## Worked example: the biaxial strain in the (010) plane at which ZrSi (Pnma) reaches a given in-plane stress

We wish to know the biaxial strain in the (010) plane at which the in-plane stress of ZrSi (Pnma) comes to -2.263 GPa, give or take 0.400 GPa. Calculations with PBE, carried out in VASP, will settle the question. Runs are available at -1.5, -0.75, +0.75 and +1.5 % only, so the answer must be sought among these settings.

A first calculation at +1.5 % yields 3.725 GPa. It is known that more stretching needs more tensile stress. With the present result too high, that points us towards -0.75 %, and the calculation there gives -2.094 GPa. The value is now close enough to -2.263 GPa, and no further runs are needed.